### Selecting among crystals that contain ruthenium a crystal with a prescribed net spin moment per atom

Using PBE in SIESTA, the net spin moment per atom is calculated for one candidate after another, in order to find which of 13 crystals that contain ruthenium reaches 0.418 μB within 0.030 μB. Earlier calculations give the following values of density of states near the Fermi level for the candidates.

```
candidate   structure  DOS within 0.2 eV of the Fermi level (states/eV per atom)
RbLaRu2O6      P4/mmm                                                       0.70
Co3Ir2Ru         P3m1                                                       1.05
Au4Ru            R-3m                                                       0.65
Co2NiRu          Cmmm                                                       1.45
Co2Cu2Ru       I4/mmm                                                       1.05
AlRuBi2O6        I4/m                                                       0.49
Ba2RuSnO6       Fm-3m                                                       0.47
Mn2Ru3           Immm                                                       1.13
MnNiPtRu         Pmmm                                                       1.20
CrRuN2           P3m1                                                       0.45
CoNi2Ru          C2/m                                                       1.46
Al2CoPtRu2       P4mm                                                       0.75
Ag2Ir3Ru5        Cmmm                                                       1.34
```

Earlier results for crystals that contain ruthenium show that those with a higher density of states near the Fermi level mostly have a larger net spin moment per atom. This guides the choice of candidates.

Starting with Co3Ir2Ru, the calculated net spin moment per atom is 0.822 μB. To lower the result, the search moves to a lower density of states near the Fermi level: AlRuBi2O6, with 0.49 states/eV per atom, gives 0.106 μB. The last two results, joined by a straight line, point to a density of states near the Fermi level of about 0.73 states/eV per atom. The nearest candidate left is Al2CoPtRu2 (0.75 states/eV per atom), which gives 0.408 μB. This crystal is therefore the one sought, and the search ends.